For Al3InAs2P2 (Pm), the biaxial strain in the (001) plane is sought at which the volume per atom comes to 24.3 Å³ (within 0.1 Å³). Calculations with PBE in VASP 6.6.1 were used for this. Apart from 0, +0.8, +1.6 and +2.4 %, no settings are accessible to the runs.

The first run, at 0 %, gives 23.5 Å³. The value so far is too low. Since stretching a crystal usually gives it more volume, the next run uses +1.6 %, which gives 24.0 Å³. The linear estimate based on the last two points is about +2.56 %. Since +2.4 % is the nearest setting that can be used, it was run next and yields 24.3 Å³. With this, the tolerance is satisfied and the search was stopped.